# Search among crystals of two elements for a target density

Among 13 crystals of two elements, one with a density of 7.320 g/cm³, within 0.500 g/cm³, was sought. Each candidate was calculated in turn with LDA in SIESTA 5.4.2. The table below lists the known mean atomic mass of each candidate.

| candidate | structure | mean atomic mass (u) |
|---|---|---|
| SnSe | NiAs type | 98.8 |
| Si3C | P-4m2 | 24.1 |
| BaGe2 | CdI2 type | 94.2 |
| In2S3 | R-3c | 65.2 |
| TiO2 | P3_221 | 26.6 |
| Al7Cu | Cmmm | 31.6 |
| CrAs | NiAs type | 63.5 |
| Pt3Rh | P4/mmm | 172.0 |
| Pd3Ir | C2/c | 127.9 |
| ZnIr | CsCl type | 128.8 |
| ZrAg | R-3m | 99.5 |
| Ni3Ge | Cu3Au type | 62.2 |
| V2Ga | I4/mmm | 57.2 |

The choice was guided by earlier results for crystals of two elements, in which a higher mean atomic mass mostly went with a higher density. The first candidate was Ni3Ge, with a density of 9.632 g/cm³. Too high, so the search moved to a lower mean atomic mass, choosing V2Ga at 57.2 u. It gave 7.214 g/cm³. That result was within the tolerance, and the search among the crystals ended with this one.